The minimum direct gap of AlGaIn2As2P2 (Pmm2) is to be brought to 0.677 eV, within 0.005 eV, by choosing the shear strain between [100] and [010]. Each run is an LDA calculation in VASP 6.6.1. Only 0, +1.5, +3 and +4.5 % may be used as settings for the runs.

Run 1 at 0 %: 0.752 eV. The first run, at the outermost setting, gave a value that is too high. With that, the search can only move in one direction. Next comes +1.5 %, with a result of 0.718 eV. A straight line through the two latest results meets the target near +3.3 %, so the next run is at +3 %: 0.680 eV. That lies within the tolerance, and the search is complete after three runs.